Finding which of the 11 phosphorus-doped crystals has a change in volume per atom of −0.831 %, within 0.090 %, meant calculating the candidates one after the other, which I did with PBE in GPAW 26.7.0. The following table gives the distance to the site's neighbours of all the candidates, as found in earlier calculations.

```
candidate	crystal structure	defect	mean distance to neighbours (Å)
Ge11Sn	P3m1	P-doped, cell of 48 atoms	2.494
Si2Ge3Sn	P3m1	P-doped, cell of 24 atoms	2.550
Si3Ge2	R-3m	P-doped, cell of 30 atoms	2.417
Cd6Te2SeS3	P3m1	P-doped, cell of 36 atoms	2.507
Cd5HgTe3S3	P3m1	P-doped, cell of 36 atoms	2.509
Si9Ge7	P3m1	P-doped, cell of 48 atoms	2.399
Si8Ge3Sn	P3m1	P-doped, cell of 36 atoms	2.389
Ge3TeSeS	Cm	P-doped, cell of 24 atoms	2.520
SnGeSiC	R3m	P-doped, cell of 28 atoms	2.265
Sr2SeS	P4/mmm	P-doped, cell of 32 atoms	3.073
ZnSe	wurtzite	P-doped, +2% biaxial strain in the (0001) plane, cell of 36 atoms	2.350
```

In earlier results for phosphorus-doped crystals, the ones with a larger distance to the site's neighbours mostly have a smaller change in volume per atom, so I picked candidates with that in mind.

To begin with I took P-doped Ge11Sn, which gave 0.086 %. To bring the value down, the next candidate needed a larger distance to the site's neighbours, so I took P-doped Si2Ge3Sn (2.550 Å), which gave −0.780 %. This is therefore the crystal the search was meant to find, reached after two runs.